**Which of the crystals that contain magnesium has the wanted mean nearest-neighbour distance**

Among 13 crystals that contain magnesium, we look for one with a mean nearest-neighbour distance of 2.57 Å, within 0.05 Å. Each candidate is calculated in turn with r2SCAN in the unnamed code. The candidates and their known mean atomic masses are as follows.

<table>
<tr><th>candidate</th><th>mean atomic mass (u)</th></tr>
<tr><td>CaMg5N4 (C2)</td><td>21.8</td></tr>
<tr><td>BaSr2MgGe2O8 (P-3m1)</td><td>43.6</td></tr>
<tr><td>MgCdTe2 (Cm)</td><td>98.0</td></tr>
<tr><td>Li4MgBi3 (I4/mmm)</td><td>84.9</td></tr>
<tr><td>MgScGe (P6_3/mmc)</td><td>47.3</td></tr>
<tr><td>MgSiSb2 (I-42d)</td><td>74.0</td></tr>
<tr><td>Mg2ZnCd3O6 (Cm)</td><td>45.6</td></tr>
<tr><td>YMg (CsCl type)</td><td>56.6</td></tr>
<tr><td>MgVN2 (P3m1)</td><td>25.8</td></tr>
<tr><td>MgCdSe2 (R3m)</td><td>73.7</td></tr>
<tr><td>MgSn2Sb2 (R-3m)</td><td>101.0</td></tr>
<tr><td>MgPt2W (P4/mmm)</td><td>149.6</td></tr>
<tr><td>Mg2SeS (P3m1)</td><td>39.9</td></tr>
</table>

Among crystals that contain magnesium, a higher mean atomic mass has mostly gone with a larger mean nearest-neighbour distance in earlier results, and the search uses this. Starting with MgVN2, we obtain a mean nearest-neighbour distance of 1.99 Å. This is too low, so a crystal with a higher mean atomic mass is next: MgCdSe2, with 73.7 u. It gives 2.60 Å. This result lies within the tolerance, which identifies the crystal being searched for.